**Crystals that contain calcium and their formation energies: finding the one we needed**

We had 11 crystals that contain calcium and wanted one with a formation energy of −1.662 eV/atom, give or take 0.100 eV/atom. Each candidate took its own PBEsol calculation in VASP 6.6.1, one after the other.

Earlier calculations had already given us the volume per atom of all the candidates. They are listed here.

```
candidate     structure  volume per atom (Å³)
SrCaSbI            Pmmm                  34.5
CaAgAs            P-62m                  20.6
Ca2ZrTiO6           R3m                  12.7
Ca3VAs2C          P-6m2                  21.5
CaCdO2            P-3m1                  15.7
CaMnCoP2          I-4m2                  14.0
SrCaScTcO6        F-43m                  12.4
CaNi2       cubic Laves                  14.7
Ca2ScBiO6           R-3                  13.2
CaNd2FeO6           R-3                  12.4
Ca2InAgSe4        I-42m                  30.8
```

The choice was guided by earlier results for crystals that contain calcium, where those with a larger volume per atom mostly also had a higher formation energy.

We picked CaAgAs to start with, and it came out at −0.810 eV/atom. To bring the value down, the next pick had a smaller volume per atom. It was CaMnCoP2, whose volume per atom was 14.0 Å³, and the result was −0.945 eV/atom. It was too high, so we went for a crystal with a smaller volume per atom. That was SrCaScTcO6, at 12.4 Å³, and it came out at −2.709 eV/atom. A straight line through the last two results put the target at a volume per atom of about 13.3 Å³. Of the crystals left, Ca2ScBiO6 came nearest, with 13.2 Å³, and it gave −2.530 eV/atom. We stopped the search without a match. Going by the rule that guided it and what we had already computed, the volume per atom had to land between 13.2 Å³ and 14.0 Å³ to reach −1.662 eV/atom. No candidate we hadn't tried yet sat in that window. Of everything we ran, CaMnCoP2 came closest, with −0.945 eV/atom.